Screening of crystals that contain oxygen for a prescribed Young's modulus

Using VASP 6.6.1 and r2SCAN, the Young's modulus is calculated for candidates from a set of 9 crystals that contain oxygen, one at a time, until a value within 10.00 GPa of 327.44 GPa is found. The formation energy of each candidate, known from earlier calculations, is listed below.

```json
[
  {"candidate": "Sr2YFeO6", "structure": "Fm-3m", "formation energy (eV/atom)": -2.744},
  {"candidate": "MoO3", "structure": "ReO3 type", "formation energy (eV/atom)": -2.013},
  {"candidate": "SrSnO3", "structure": "cubic perovskite", "formation energy (eV/atom)": -2.516},
  {"candidate": "Ba2HfTiO6", "structure": "P4mm", "formation energy (eV/atom)": -3.602},
  {"candidate": "Si3SnO8", "structure": "Pmmm", "formation energy (eV/atom)": -2.484},
  {"candidate": "TiSiO4", "structure": "Cmmm", "formation energy (eV/atom)": -3.075},
  {"candidate": "MgCd3O4", "structure": "Pm-3m", "formation energy (eV/atom)": -1.601},
  {"candidate": "MgO", "structure": "rock salt", "formation energy (eV/atom)": -3.040},
  {"candidate": "PbO2", "structure": "Pbcn", "formation energy (eV/atom)": -0.999}
]
```

Selection rule, valid for crystals that contain oxygen: a higher formation energy mostly indicates a lower Young's modulus, according to earlier results.

The search begins with SrSnO3, which gives 253.80 GPa. To raise the result, TiSiO4 is chosen, whose formation energy is lower (-3.075 eV/atom). Its value is 402.60 GPa. From a linear estimate, the target corresponds to a formation energy near -2.793 eV/atom. Sr2YFeO6, with -2.744 eV/atom, is the nearest remaining choice and gives 185.11 GPa. Linear estimate: target at formation energy ≈ -2.961 eV/atom. Nearest remaining candidate: MgO, formation energy -3.040 eV/atom. Result: 326.58 GPa. MgO meets the target with 326.58 GPa. The search required four runs.